**Searching crystals of space group I4/mmm that contain silicon for a chosen linear thermal expansion coefficient at 300 K**

The search covers 11 crystals of space group I4/mmm that contain silicon, looking for one with a linear thermal expansion coefficient at 300 K of 7.4 ×10⁻⁶/K, within 0.1 ×10⁻⁶/K. Each candidate is calculated separately with PBEsol in VASP. The table shows the shear modulus for every candidate, taken from earlier calculations.

| candidate | shear modulus (GPa) |
|---|---|
| SrCo2Si2 | 68.51 |
| MoSi2 | 189.74 |
| YRu2Si2 | 83.03 |
| CaRh2Si2 | 82.39 |
| ZrCo2Si2 | 117.78 |
| LuOs2Si2 | 84.68 |
| LaNi2Si2 | 62.84 |
| TaSi2 | 148.38 |
| ZrNi2Si2 | 88.74 |
| Ni2Si | 49.14 |
| LaOs2Si2 | 83.73 |

A pattern from earlier results for crystals of space group I4/mmm that contain silicon helps here: those whose shear modulus is higher mostly have a linear thermal expansion coefficient at 300 K that is smaller.

For CaRh2Si2, the first candidate, the result is 8.4 ×10⁻⁶/K. The result is too high. Aiming lower, we pick a candidate with a higher shear modulus, namely ZrCo2Si2 with 117.78 GPa, and obtain 7.4 ×10⁻⁶/K. This is the crystal the search was looking for, found after two runs.